At which thickness of a film with (10-10) faces does the electron affinity of AlN (wurtzite) reach 2.994 eV, within 0.009 eV? Calculations with MS2 in VASP answer this. Crystal structures come from a prior relaxation with PBE. Calculations can be run at 5.4, 8.1, 10.9 and 13.6 Å and at no other settings.

Starting at 10.9 Å, the result is 2.872 eV.

To find the direction from a result that is too low, a second run is made at 5.4 Å, giving 2.993 eV. This is within the tolerance, so the search ends.